The target is a pressure of -5.6 GPa for PbO2 (rutile), with a tolerance of 0.3 GPa. We vary the isotropic strain and compute each setting with PBE in the unnamed code. The setup permits runs at +0.6, +1.2, +1.8, +2.4 and +3 %. No intermediate or further settings enter the calculation.

We start at +1.2 % and obtain -3.9 GPa.

So far the value is too high. We know that compressing the lattice raises the pressure. The next run therefore uses +2.4 % and returns -7.0 GPa.

A straight line through the last two runs reaches the target at about +1.86 %. The nearest available setting is +1.8 %, and it gives -5.5 GPa.

This lies within the tolerance, and the search ends after three runs.